We ask at which biaxial strain in the (0001) plane the mean nearest-neighbour distance of MgZnSeS (P3m1) reaches 2.4640 Å, within 0.0010 Å, and answer with PBE calculations in VASP. We restrict the search to 0, +1, +2 and +3 %, since these are the only settings at which a run is possible.

Our first setting is 0 %. It gives 2.4540 Å. The last value is too low, and stretching a crystal usually moves its atoms apart. So we step to +2 %, where the calculation returns 2.4727 Å.

A linear estimate from the last two runs points to about +1.1 %. We run at +1 %, the closest setting we have, and get 2.4633 Å. With this value inside the tolerance, the search is complete after three runs.